Screening of crystals that contain oxygen by density

A search was made among 13 crystals that contain oxygen for a density of 5.35 g/cm³, within 0.30 g/cm³, with each candidate calculated in turn using r2SCAN in the unnamed code.

For all candidates, the mean atomic mass was available beforehand. The values are listed below.

```
candidate,structure,mean atomic mass (u)
LuAuO2,P6_3/mmc,101
TiO2,P3_121,27
Mg2CdHg3O6,C2/m,72
CsS2O6,Fd-3m,33
HfV3O8,Immm,38
ZnCdO2,Cmmm,52
KBa4Sb3O,I4/mcm,108
KCaCO3F,P-6m2,23
VSnO4,Pmn2_1,39
TaV3O10,P1,35
KScHf2O6,Amm2,54
CaTi2PbO6,P4/mmm,44
Hf3SnO8,P-43m,65
```

Earlier work on crystals that contain oxygen had shown a general tendency for a higher mean atomic mass to accompany a higher density, and the search followed this tendency. The first candidate was Mg2CdHg3O6, whose density came out as 8.31 g/cm³. To lower the result, a candidate with a lower mean atomic mass was selected, namely VSnO4 (39 u). It gave 5.36 g/cm³. The value agreed with the target of 5.35 g/cm³, so this crystal was taken as the one sought.